Which of the crystals that contain silicon reaches a target maximum zone-centre phonon frequency without LO shift

Among 9 crystals that contain silicon, we look for a crystal whose maximum zone-centre phonon frequency without LO shift equals 839.0 cm⁻¹ within 20.0 cm⁻¹. Each candidate is calculated in turn with GFN1-xTB in tblite 0.8.0.

Earlier calculations provide the volume per atom for every candidate, as the following table shows.

\begin{tabular}{lr}
\hline
candidate & volume per atom (Å³) \\
\hline
Si7Ge (Cmm2) & 23.389 \\
TaSi3Ge3C (Cm) & 18.999 \\
Si3GeSn2 (I-4m2) & 25.744 \\
Si14GeSn (P-42m) & 22.610 \\
Si5Sn (Amm2) & 23.354 \\
Si5Ge3C4 (P3m1) & 15.734 \\
Si4GeSn3 (P2) & 24.787 \\
Si3Sn (Pmn2\_1) & 24.162 \\
Si5Ge6Sn (Pmm2) & 23.785 \\
\hline
\end{tabular}

For crystals that contain silicon, earlier results link a larger volume per atom to a lower maximum zone-centre phonon frequency without LO shift in most cases, which directs the search. For Si7Ge, the first candidate, we obtain a maximum zone-centre phonon frequency without LO shift of 461.2 cm⁻¹. The value falls short of the target, and we choose Si5Ge3C4, whose volume per atom is smaller at 15.734 Å³. It gives 905.0 cm⁻¹. This is too high, so we turn to a crystal with a larger volume per atom: TaSi3Ge3C, with 18.999 Å³, gives 688.2 cm⁻¹. Search terminated without result. From the results so far and the search rule, the sought crystal should have a volume per atom between 15.734 Å³ and 18.999 Å³. None of the untried candidates falls in this interval. Closest value obtained: 905.0 cm⁻¹, for Si5Ge3C4.